### Searching crystals that contain nitrogen for a wanted Fermi velocity

Among 8 crystals that contain nitrogen, we want one whose Fermi velocity is 2.36 ×10⁵ m/s, within 0.30 ×10⁵ m/s. The Fermi velocity comes from rVV10 calculations in Quantum ESPRESSO, one crystal at a time. Earlier calculations give the volume per atom of each candidate. The table lists them.

| candidate | structure | volume per atom (Å³) |
|---|---|---|
| HfN | rock salt | 11.95 |
| VWN2 | P-6m2 | 9.77 |
| NbGaN2 | P3m1 | 13.04 |
| ZrN | rock salt | 12.38 |
| WN | wurtzite | 12.12 |
| BN | WC type | 6.14 |
| In2PN | P-6m2 | 25.29 |
| TiWN | P3m1 | 12.46 |

Which candidate comes next? For crystals that contain nitrogen, earlier results help. A larger volume per atom there mostly means a lower Fermi velocity.

For HfN, the first candidate, the Fermi velocity is 10.40 ×10⁵ m/s.

The result is too high, so we go to a larger volume per atom. The next candidate is In2PN (volume per atom 25.29 Å³). We get 2.25 ×10⁵ m/s.

This matches the target of 2.36 ×10⁵ m/s. The search ends here.